This entry determines the biaxial strain in the (001) plane at which NaZnSb (P4/nmm) attains a volume per atom of 23.63 Å³, within a tolerance of 0.09 Å³. The calculations use PBEsol and were run in VASP 6.6.1. Only the settings -1.5, 0, +1.5 and +3 % are accessible to calculation.

Starting at +1.5 %, one obtains 24.28 Å³. The next run uses −1.5 % and gives 23.39 Å³. This setting was chosen because the value so far was too high, and stretching a crystal usually gives it more volume. Drawing a straight line through the two most recent results, one expects the target at roughly −0.7 %. At 0 %, the nearest setting to this, the value is 23.84 Å³. No available setting meets the tolerance. The results for −1.5 % and 0 %, which are neighbours, enclose the target of 23.63 Å³, and linear interpolation between them places it at about −0.7 %. The nearest result is that of 0 %, namely 23.84 Å³.